## Target formation energy in crystals that contain lead

We calculate the formation energy of 10 crystals that contain lead one after the other with PBEsol in VASP, until a value lies within 0.1000 eV/atom of -1.8763 eV/atom.

Earlier calculations already provide the volume per atom for each candidate. These values are:

| candidate | structure | volume per atom (Å³) |
|---|---|---|
| CaTi2PbS6 | P4/mmm | 20.6 |
| Nb2SnPb3O9 | P4mm | 14.4 |
| TiPb3O5 | I4/mcm | 15.3 |
| Nb3Pb | Cu3Au type | 18.6 |
| Cd2SnPb2S5 | R3m | 22.8 |
| CaHfSnPbO6 | F-43m | 13.4 |
| V2GePbO6 | Fm-3m | 11.0 |
| SrTi2PbO6 | P4/mmm | 11.9 |
| CaZrHfPbO6 | I-4 | 13.3 |
| NiPb2TeSe2 | P3m1 | 24.0 |

For crystals that contain lead, earlier results indicate that the formation energy is mostly higher where the volume per atom is larger. The choice of candidates follows this trend.

First, CaZrHfPbO6 is calculated. Its formation energy is -3.0099 eV/atom. Below target, so the search moves to CaTi2PbS6, with a larger volume per atom (20.6 Å³), and obtains -1.1186 eV/atom. A linear estimate from the last two results points to a volume per atom near 17.7 Å³. The closest remaining candidate is Nb3Pb, at 18.6 Å³, with 0.1474 eV/atom. The result for Nb3Pb departs from the expected trend, which shows that the volume per atom is only a rough guide. The search proceeds. Since the value is above the target, the next candidate has a smaller volume per atom: Nb2SnPb3O9 at 14.4 Å³, giving -1.8905 eV/atom. With this result the crystal in question is found, after four runs.